AlGa2As3 (I-4m2): band gap as a function of biaxial strain in the (001) plane

A search was made for the biaxial strain in the (001) plane that brought the band gap of AlGa2As3 (I-4m2) to 1.47 eV, within 0.01 eV, using calculations with r2SCAN in VASP. The calculations were restricted to -2.4, -1.2, 0, +1.2 and +2.4 %, and no other settings were available.

The search began at 0 %, where the result was 1.37 eV. The value was below the target. To establish the direction of change, a second run was made at +2.4 %, and it gave 1.00 eV. A straight line through the last two results reached the target at about −0.6 %. The nearest available setting was −1.2 %, which gave 1.44 eV. Although the previous step moved towards the target, it fell short, and a run at −2.4 % followed. The result was 1.49 eV. The search ended without a setting inside the tolerance. Results at the adjacent settings −2.4 % and −1.2 % bracketed the target of 1.47 eV, with −2.4 % the closer at 1.49 eV. Interpolating linearly, the target would have been reached at roughly −1.9 %.